### Finding a wanted density among crystals of the Cu3Au type

Using PBE in VASP 6.6.1, the density is calculated for candidates from a set of 11 crystals of the Cu3Au type, one after another, until one reaches 7.42 g/cm³ within 0.40 g/cm³. The table lists each candidate together with its mean atomic mass, which is already known.

| candidate | mean atomic mass (u) |
|---|---|
| RuSb3 | 116.6 |
| Sr3Y | 87.9 |
| Ca3Tc | 54.3 |
| WSe3 | 105.2 |
| CsTa3 | 168.9 |
| WS3 | 70.0 |
| Si3N | 24.6 |
| BaNb3 | 104.0 |
| Mg3Cl | 27.1 |
| BaW3 | 172.2 |
| HfSi3 | 65.7 |

For crystals of the Cu3Au type, earlier results show a general trend: where the mean atomic mass is higher, the density is mostly higher. This trend guides the choice.

The first candidate is WSe3, whose density comes out as 9.45 g/cm³. The result lies above the target, so the search turns to Sr3Y, whose mean atomic mass of 87.9 u is lower. Its calculated value is 3.06 g/cm³. A straight line through the last two results places the target at a mean atomic mass of about 99.7 u. Of the remaining candidates, BaNb3 comes nearest, with 104.0 u, and it gives 7.71 g/cm³. This crystal meets the target of 7.42 g/cm³ within the tolerance, and the search ends after three runs.